# Finding the biaxial strain in the (100) plane at which BaFeCoAs2 (I-4m2) reaches the wanted mean nearest-neighbour distance

The task is to find the biaxial strain in the (100) plane giving BaFeCoAs2 (I-4m2) a mean nearest-neighbour distance of 2.509 Å, to within 0.002 Å. Runs are done with MACE-MPA-0 in MACE 0.3.16. Calculations can be run at -2.4, -1.2, 0, +1.2 and +2.4 % and at no other settings.

Starting at 0 % gives 2.538 Å. The value so far is too high. Since stretching a crystal usually moves its atoms apart, the next run used -1.2 %, which gave 2.523 Å.

A linear estimate from the last two runs puts the target near -2.3 %. We run at -2.4 %, the closest available setting, and get 2.510 Å. This is close enough to the target, and the search ends after three runs.